The task: find which of 9 crystals that contain cadmium reaches a band gap of 0.78 eV, within 0.10 eV, calculating one candidate at a time with PBEsol+D3 in GPAW. All structures had first been relaxed, using PBE.

The candidates and their known mean atomic mass are as follows:

| candidate | mean atomic mass (u) |
|---|---|
| CdHgPCl (Pmm2) | 94.86 |
| CdHgSeS (R3m) | 106.01 |
| InCd (WC type) | 113.61 |
| CdSnF6 (R-3) | 43.14 |
| InCd (Cmmm) | 113.61 |
| CaCdI2F2 (R-3m) | 74.05 |
| Ga2CdSe4 (I-4) | 81.11 |
| MgZnCdTe3 (P3m1) | 97.48 |
| MgCdS2 (R3m) | 50.21 |

In earlier results for crystals that contain cadmium, mean atomic mass and band gap mostly move in opposite directions, a higher mean atomic mass coming with lower values of band gap. The next candidate is chosen accordingly.

The first result, for CdSnF6, is 3.73 eV. The value is too high, so MgZnCdTe3 is tried next for its higher mean atomic mass of 97.48 u. It gives 0.82 eV. The search therefore ends here with the crystal sought.